This search looks for the biaxial strain in the (0001) plane that brings the density of NbAlN2 (P-3m1) to 6.644 g/cm³, to within 0.030 g/cm³, using r2SCAN calculations in the unnamed code. Only the settings -2.4, -1.2, 0, +1.2 and +2.4 % are supported for runs.

The search starts at 0 %, where the result is 6.366 g/cm³. The current value is too low. Since stretching a crystal usually lowers its density, the next run uses −1.2 %, which gives 6.499 g/cm³. The linear estimate from the last two runs is about −2.5 %. The run at −2.4 %, the closest available setting, gives 6.636 g/cm³. The target of 6.644 g/cm³ is met within the tolerance after three runs.